We wanted to find the biaxial strain in the (001) plane at which the volume per atom of K2SiPbTe4 (C2/m) came to 34.609 Å³, within 0.070 Å³, and answered this with MACE-MPA-0 calculations in MACE 0.3.16. Runs could be carried out only at -1.5, -0.75, 0, +0.75 and +1.5 %, so the search was restricted to these settings.

A first run was made at 0 %. It gave 34.049 Å³. The result so far was too low. Since stretching a crystal usually gives it more volume, the next run used +1.5 %, which gave 34.777 Å³.

The target lay between the results at 0 % and +1.5 %, so the next run was made at +0.75 %, between the two. It gave 34.410 Å³. Between +0.75 % and +1.5 % there were no further settings to try. The target, 34.609 Å³, lay between their results, and both missed it by more than the tolerance. The closest result was 34.777 Å³, from +1.5 %. A linear interpolation reached the target at about +1.16 %.